# Finding the biaxial strain in the (001) plane that gives NiSi2 (fluorite) the wanted in-plane stress

Problem: at which biaxial strain in the (001) plane does the in-plane stress of NiSi2 (fluorite) reach -1.964 GPa, to within 0.200 GPa? We answer this with WC calculations in SIESTA. Keep in mind that calculations are available only at -1.5, -0.75, +0.75 and +1.5 %, so the answer has to be one of these settings.

Starting at +0.75 %, we find 1.111 GPa. So far the result is too high. Recall that more stretching needs more tensile stress. Following that, we try -0.75 % next and obtain -1.034 GPa. The linear estimate through the last two runs is about -1.40 %. At -1.5 %, the nearest setting available, the result is -2.060 GPa. This meets the target of -1.964 GPa within the tolerance, so no further runs are needed.